## Search over biaxial strain in the (0001) plane for a target volume per atom in Os (hcp)

The question is at which biaxial strain in the (0001) plane the volume per atom of Os (hcp) reaches 13.54 Å³, within 0.03 Å³. Calculations with PBEsol in the unnamed code answer it. Runs are available only at -1.6, -0.8, 0, +0.8 and +1.6 %.

Starting at 0 %, the calculation gives 13.89 Å³.

So far the result is too high. Because stretching a crystal usually gives it more volume, the search moved to -1.6 %. That run gave 13.54 Å³.

The search finished after two runs. The last result is within the tolerance.